This search examines 12 crystals of four elements for a Debye temperature of 633.95 K, with a tolerance of 20.00 K. Each candidate is calculated individually with PBEsol, using VASP. The following table gives the known mean atomic mass for every candidate.

| candidate | mean atomic mass (u) |
|---|---|
| Sc2PdPtSb2 (P-4m2) | 106 |
| YSc2AlN4 (I4/mmm) | 33 |
| Al3GaInSb5 (R3m) | 87 |
| K2TaSbO6 (P4/mmm) | 48 |
| Zn2AlCuS4 (I-42m) | 44 |
| Y2Sc5GaN8 (P4/mmm) | 37 |
| In4CdP4Se (R3m) | 77 |
| Ga5SbAs2P2 (I-4m2) | 68 |
| GaInB2N4 (P2/m) | 33 |
| InBSbN (R3m) | 65 |
| ScGaInN3 (P3m1) | 45 |
| Sr2TiMnO6 (Fm-3m) | 37 |

Earlier results for crystals of four elements show that those with a higher mean atomic mass mostly have a lower Debye temperature. This guides the choice of candidates.

1. Y2Sc5GaN8 is calculated first. Its Debye temperature is 746.41 K.
2. Since the result is too high, the search moves to a higher mean atomic mass. The candidate K2TaSbO6, whose mean atomic mass is 48 u, gives 631.97 K.

It is thus the crystal that was sought, and the search ends here.